The aim is to identify, among 10 crystals of space group Imm2 that contain nitrogen, one with a Young's modulus of 300.0 GPa within 8.0 GPa. The candidates are calculated one after the other with SevenNet-l3i5 in SevenNet.

The table below lists the formation energy of the candidates, as obtained in earlier calculations.

```
candidate   formation energy (eV/atom)
Zr2NbCN2                         −1.27
Hf2TiCN2                         −1.53
YScInN3                          −1.10
AlGa2P2N                         −0.43
ZrHfNb2VN5                       −1.28
AlGa2N3                          −0.82
Ga4InN5                          −0.36
TiNbVN3                          −1.24
ZrHfTi2VN5                       −1.57
AlIn2P2N                         −0.24
```

Earlier results for crystals of space group Imm2 that contain nitrogen show that those with a higher formation energy mostly have a lower Young's modulus. This is used to guide the choice of candidates. As the first candidate, TiNbVN3 is taken. Its Young's modulus comes out as 278.6 GPa. To raise the result, a crystal with a lower formation energy is required, and ZrHfNb2VN5, with −1.28 eV/atom, is selected. It gives 202.1 GPa. The result for ZrHfNb2VN5 moved away from the target, contrary to the rule of thumb, so the formation energy evidently does not account for everything. The search is continued. A crystal with a lower formation energy is needed because the last value is too low. The choice falls on ZrHfTi2VN5 (formation energy −1.57 eV/atom), which gives 296.4 GPa. This crystal is therefore the one that was sought, and the search ends.